## Target electron affinity among films that contain sulfur

The question is which of 10 films that contain sulfur reaches an electron affinity of 3.2 eV, within 0.1 eV. I compute the candidates one by one with PBE0@PBE in GPAW. Before these calculations, the structures were relaxed with PBEsol.

From earlier calculations, I already have the band gap for every candidate:

```
candidate          crystal structure                    film  band gap (eV)
SnPbSeS(11-20)                   R3m                   6.3 Å           1.26
Al2S3(0001)                     R-3c                  10.9 Å           2.94
ZnCdSeS(11-20)                   R3m                   8.1 Å           3.47
CsCSN(100)                      Pnma                   4.0 Å           5.97
K2SBr2O5(11-20)                    –  12 Å, S at the surface           5.15
BaHfS3(11-20)                   P3m1                   4.4 Å           4.63
Mg2Zn2SeS3(11-20)               P3m1                   9.8 Å           4.30
Ca2ZrSnS6(010)                P2_1/c                  10.5 Å           2.52
Cd4Se3S(10-10)                     –  15 Å, S at the surface           2.57
MgS(10-10)                    P6_3mc                  10.4 Å           4.25
```

I chose candidates with this in mind: among films that contain sulfur, earlier results show that the electron affinity is mostly smaller where the band gap is larger.

For Ca2ZrSnS6(010), the first candidate, I get 4.5 eV.

The result is too high. I move to a larger band gap and try MgS(10-10) (4.25 eV), which gives 3.0 eV.

Since the value is below the target, I choose ZnCdSeS(11-20), whose band gap is smaller at 3.47 eV. Its result is 3.5 eV.

I am ending the search without a match. From the results so far and the rule that guided the search, the crystal I want should have a band gap between 3.47 eV and 4.25 eV, but none of the untried candidates falls in that range. The closest result was that of MgS(10-10), at 3.0 eV.